Which of 14 films that contain indium has a band gap of 1.61 eV, within 0.07 eV? We calculate the band gap one candidate at a time with PBE in the unnamed code. Earlier calculations give the mean nearest-neighbour distance of each candidate, listed below.

\begin{tabular}{lrrr}
\hline
candidate & crystal structure & film & mean nearest-neighbour distance (Å) \\
\hline
LiInSe2(010) & Pna2\_1 & 17.1 Å & 2.56 \\
InBP2(11-20) & P3m1 & 3.7 Å & 2.04 \\
In2SbP(11-20) & R-3m & 8.0 Å & 2.76 \\
InBi(11-20) & NiAs type & 8.7 Å & 3.15 \\
GaIn4Sb5(11-20) & R3m & 9.3 Å & 2.81 \\
Al6GaIn2N9(11-20) & – & 10 Å, Ga at the surface & 1.90 \\
In4SbAs3(11-20) & P3m1 & 11.1 Å & 2.68 \\
GaInO3(0001) & R-3 & 14.3 Å & 2.01 \\
Ga2InAs2P(11-20) & P3m1 & 6.2 Å & 2.47 \\
Al4In2Cu3(100) & – & 9 Å, In at the surface & 2.55 \\
In3Ag2Au3Pd4(010) & Imm2 & 12.6 Å & 2.84 \\
GaIn4As5(100) & Imm2 & 8.6 Å & 2.59 \\
In2Te2S(010) & Cm & 8.5 Å & 2.61 \\
Al2Ga2InAs2P3(010) & Cm & 4.0 Å & 2.36 \\
\hline
\end{tabular}

Past results for films that contain indium point the way: a larger mean nearest-neighbour distance has mostly come with a smaller band gap, and the choice follows from that. The search begins with In2Te2S(010). Its band gap is 1.32 eV. Below the target. Ga2InAs2P(11-20) has a smaller mean nearest-neighbour distance, 2.47 Å, and gives 0.50 eV. With Ga2InAs2P(11-20), the result went the wrong way despite the rule of thumb. The mean nearest-neighbour distance is not the whole story, but we continue. Since the value is too low, I chose GaInO3(0001), with a mean nearest-neighbour distance of 2.01 Å, which is smaller. The result is 1.58 eV. With that, the crystal we were after is found, after three runs.